Among 9 crystals of four elements, one is sought whose density of states near the Fermi level equals 0.85 states/eV per atom within 0.04 states/eV per atom. The candidates are calculated one after the other with AM05 in Quantum ESPRESSO. Prior to the calculations, each crystal structure had been relaxed with LDA. For each candidate, the already known mean atomic mass is listed below.

| candidate | mean atomic mass (u) |
|---|---|
| Fe2CoNi2Pd3 (Pmmm) | 76 |
| Sr2RuSnO6 (P4/mmm) | 49 |
| Fe2Ni2Pd3Ir (Pmmm) | 93 |
| ZrTiSi3Ge (C2) | 49 |
| La2AlRuO6 (Fm-3m) | 50 |
| La2RuBiO6 (Fm-3m) | 68 |
| Sr2TaSnO6 (P4/mmm) | 57 |
| MnFeCo3Ni3 (Pmmm) | 58 |
| MnFeCo3Pt3 (Pmmm) | 109 |

The choice is guided by earlier results for crystals of four elements: where the mean atomic mass is higher, the density of states near the Fermi level is mostly higher as well.

Starting with Sr2TaSnO6, the calculated density of states near the Fermi level is 0.38 states/eV per atom. To raise the result, the search moves to a higher mean atomic mass: Fe2CoNi2Pd3, with 76 u, gives 0.59 states/eV per atom. The last two results suggest, by a linear estimate, a mean atomic mass of about 100 u. Fe2Ni2Pd3Ir is closest among those left, at 93 u. It yields 0.84 states/eV per atom. This lies within the tolerance, and the crystal is accordingly the one sought.